**AgGaS2 (I-42d): setting the electron affinity by thickness of a film with (110) faces**

Our goal here: an electron affinity of 4.212 eV for AgGaS2 (I-42d), within 0.006 eV, by choosing the right thickness of a film with (110) faces. All runs are done with PBEsol in GPAW 26.7.0. Calculations are limited to this set: 4, 6, 8 and 10 Å.

Starting at 4 Å, we obtain 3.795 eV. The first run, at the outermost setting, gave a value that is too low. With that, the search can only move in one direction. Next comes 8 Å, with a result of 4.227 eV.

The runs at 4 Å and 8 Å bracket the target. We go to 6 Å, between them, and get 4.211 eV. The result lies within the tolerance, which completes the search.